It is to be determined which of 13 films that contain oxygen reaches an ionisation energy of 5.8 eV, with a tolerance of 0.1 eV. The calculations are run one candidate at a time in VASP, with PBEsol. Values of mean nearest-neighbour distance, known for each candidate from previous calculations, are summarised in the following table.

| candidate | crystal structure | film | mean nearest-neighbour distance (Å) |
|---|---|---|---|
| SnSiO4(110) | C222_1 | 5.1 Å | 1.71 |
| CuAgO(100) | P4_322 | 13.2 Å | 1.90 |
| ZrHfO4(110) | I4_1/a | 7.1 Å | 2.01 |
| Sc2O3(0001) | R-3c | 4.7 Å | 1.95 |
| SrLaGaO4(100) | I4mm | 7.7 Å | 2.11 |
| CeO2(111) | fluorite | 12.5 Å | 2.32 |
| BeO(001) | P4_2/mnm | 4.0 Å | 1.58 |
| Na2O(111) | antifluorite | 19.2 Å | 2.39 |
| GaInCu2O4(11-20) | P-3m1 | 7.8 Å | 1.88 |
| GaInO3(0001) | R-3 | 9.4 Å | 1.99 |
| Cd5S3O2(110) | – | 10 Å, O at the surface | 2.32 |
| GeO2(001) | – | 7 Å, Ge at the surface | 1.83 |
| AlGaSi2O7(001) | – | 9 Å, Ga at the surface | 1.65 |

For films that contain oxygen, earlier results indicate that the ionisation energy is mostly lower when the mean nearest-neighbour distance is larger. This trend was applied when selecting candidates.

The first candidate is SnSiO4(110), for which 8.3 eV is obtained. The value lies above the target, and a candidate with a larger mean nearest-neighbour distance is taken: SrLaGaO4(100) (2.11 Å), which gives 4.6 eV. The linear estimate from the last two results is a mean nearest-neighbour distance of about 1.98 Å. The remaining candidate nearest to that is GaInO3(0001), at 1.99 Å, and it gave 6.4 eV. Following a straight line through the last two results, a mean nearest-neighbour distance of about 2.03 Å should fit. ZrHfO4(110), with 2.01 Å, is the nearest remaining and gives 5.8 eV. This crystal matches the target of 5.8 eV within the tolerance and is taken as the result of the search.